Among 11 crystals that contain beryllium, which one has a band gap close to 5.37 eV? We accept anything within 0.20 eV. Each run is an HSE06@PBE calculation in GPAW. The structures were relaxed beforehand. That was done with PBE. We do know the mean atomic mass of every candidate. The table lists it:

| candidate | mean atomic mass (u) |
|---|---|
| ZnBeS2 (P3m1) | 35 |
| BeF2 (P6_222) | 16 |
| K4BeP2 (R-3m) | 32 |
| NaBeAs (P6_3/mmc) | 36 |
| BeCdHgTe3 (P3m1) | 117 |
| BePdF6 (R-3) | 29 |
| ZnBe3O4 (Amm2) | 20 |
| Be2GaN2Cl (P-6m2) | 25 |
| LiBeBi (P6_3/mmc) | 75 |
| Be2SeS (P-4m2) | 32 |
| BeCdSeS (Cm) | 58 |

Earlier results for crystals that contain beryllium show a trend. Those with a higher mean atomic mass mostly have a smaller band gap. We use this to guide the choice.

1. We calculate Be2GaN2Cl first and get 2.08 eV.
2. The value is below the target. Next comes a crystal with a lower mean atomic mass: BeF2, at 16 u. Its result is 10.28 eV.
3. Use the last two results for a linear estimate. It gives a mean atomic mass near 21 u. The best match left is ZnBe3O4, at 20 u, which gives 5.46 eV.

This is close enough. ZnBe3O4 comes out at 5.46 eV. In total we needed three runs.